### Which of the crystals of space group Imm2 has the wanted effective electron mass

Calculations in VASP with PBEsol give the effective electron mass of one candidate at a time. The search covers 12 crystals of space group Imm2. The target is 0.365 mₑ, within 0.020 mₑ.

Earlier calculations give the band gap of each candidate. The table lists them.

```
candidate   band gap (eV)
Al2GaSbAs2            1.0
K4HfCO6               3.3
Ga5SbAs2P2            0.4
Na3LiZn2S4            1.5
Cd3Se2S               0.6
AlIn4AsP4             0.7
Zn3SeS2               1.7
Cd4HgTe5              0.3
Zr3Ge3N8              0.8
MgZnHgTe3             0.7
P3N5                  2.5
Al2GaP2N              0.8
```

We can use a trend here. Earlier results for crystals of space group Imm2 show that the effective electron mass is mostly larger where the band gap is larger. This points to the next candidate.

The search begins with P3N5. It gives 0.816 mₑ.

Above target, so the search turns to a smaller band gap. Zr3Ge3N8 has 0.8 eV and gives 0.267 mₑ.

Linear estimate: band gap near 1.1 eV. Of the remaining crystals, Al2GaSbAs2 is closest (1.0 eV). The calculation gives 0.354 mₑ.

Close enough. This is the crystal with a result near 0.365 mₑ, and no more candidates are needed.